Finding the pressure that gives MgZnO2 (P3m1) a chosen band gap

Which pressure gives MgZnO2 (P3m1) a band gap of 3.53 eV, within 0.02 eV? To find out, we calculate the band gap with G0W0@PBE in ABINIT at several settings. We did not relax the structures with the same method: that step had already been done with PBEsol. The choice is restricted to 0, 2.5, 5 and 10 GPa, since these are the only settings at which a run can be made.

The search opens with a run at 0 GPa, which gives 3.38 eV.

Starting at an end of the range gave a value that was too low. That leaves a single direction to search in, and the next choice is 5 GPa. It yields 3.54 eV.

This meets the tolerance, and no further runs are needed.

Between the runs, interpolation gives about 4.69 GPa as the setting for exactly 3.53 eV.